## The c-axis product of resistivity and mean free path of Ca2N (R-3m) as a function of pressure

Calculations with PBEsol in SIESTA were used to determine the pressure for which Ca2N (R-3m) reaches a c-axis product of resistivity and mean free path of 289.1 ×10⁻¹⁶ Ω m², within 7.0 ×10⁻¹⁶ Ω m². All structures were relaxed with PBE before these calculations. Calculations are available only at 0, 1.5, 3 and 4.5 GPa, so the answer is limited to these settings.

We started at 4.5 GPa, which gives 161.6 ×10⁻¹⁶ Ω m². With the first run at an extreme setting giving too low a value, there was only one way to go, and 3 GPa was run next, giving 189.9 ×10⁻¹⁶ Ω m². The last step helped but did not go far enough, so 0 GPa, further along, came next and gave 293.5 ×10⁻¹⁶ Ω m². This is within the tolerance, which ends the search after three runs. By interpolation between the runs, 289.1 ×10⁻¹⁶ Ω m² itself corresponds to about 0.13 GPa.

A complete list of these runs, in the order in which they were made, is given in the table that follows.

```
pressure (GPa)	c-axis product of resistivity and mean free path (×10⁻¹⁶ Ω m²)
4.5	161.6
3	189.9
0	293.5
```